### Screening films that contain arsenic for a specified electron affinity

Candidates: 16 films that contain arsenic. Target: an electron affinity of 3.827 eV, within 0.040 eV. Method WC, code GPAW 26.7.0, one candidate per run. The structures used here come from an earlier relaxation with PBE. Previously calculated band gap for each candidate:

\begin{tabular}{lrrr}
\hline
candidate & crystal structure & film & band gap (eV) \\
\hline
Ga2AsN(11-20) & P3m1 & 7.3 Å & 0.6 \\
InAs(110) & zinc blende & 17.5 Å & 0.3 \\
Ga2SbAs(11-20) & R3m & 10.6 Å & 0.5 \\
Ga2AsP(11-20) & R3m & 6.0 Å & 0.4 \\
AlGa2Sb2As(100) & Imm2 & 8.6 Å & 0.5 \\
In2AsP(11-20) & P3m1 & 4.3 Å & 1.9 \\
Al3SbAs2(11-20) & P3m1 & 8.3 Å & 0.9 \\
Al3AsP2(010) & Imm2 & 11.8 Å & 1.0 \\
GaInAsN(11-20) & R3m & 7.6 Å & 0.5 \\
GaInBiAs(11-20) & R3m & 4.5 Å & 1.0 \\
GaInSbAs(11-20) & R3m & 4.4 Å & 1.3 \\
Ga3SbAsP(11-20) & P3m1 & 6.2 Å & 0.3 \\
Ga4InAs5(100) & Imm2 & 6.2 Å & 0.4 \\
Ga5AsP4(010) & Cm & 3.9 Å & 1.8 \\
GaAs(110) & zinc blende & 8.2 Å & 1.1 \\
Ga3InAs4(010) & Cm & 10.4 Å & 0.9 \\
\hline
\end{tabular}

For films that contain arsenic, previous results link a larger band gap to a smaller electron affinity in most cases, which informs the next choice.

First calculated: GaInAsN(11-20), at 4.510 eV. The result exceeds the target. Next is a crystal with a larger band gap, GaInSbAs(11-20) (1.3 eV), which gives 3.642 eV. Linear estimate: band gap about 1.1 eV. Nearest remaining candidate: GaAs(110), at 1.1 eV. Result: 3.846 eV. This crystal meets the criterion, so no further candidates are checked.